This section determines the biaxial strain in the (0001) plane at which the in-plane stress of Si3Ge (R3m) reaches 2.56 GPa, within 0.30 GPa. The answer is obtained from LDA calculations in CP2K. The available runs are restricted to the settings -1.5, -0.75, +0.75 and +1.5 %.

A first calculation at +0.75 % gives 1.60 GPa.

As the current value is too low and more stretching needs more tensile stress, the search moves to +1.5 %. The result there is 3.10 GPa. Neither +0.75 % nor +1.5 %, which are neighbours among the available settings, gives a result within the tolerance, although the target of 2.56 GPa lies between them. The nearest is +1.5 % with 3.10 GPa. Interpolating linearly, the target would be reached at about +1.23 %.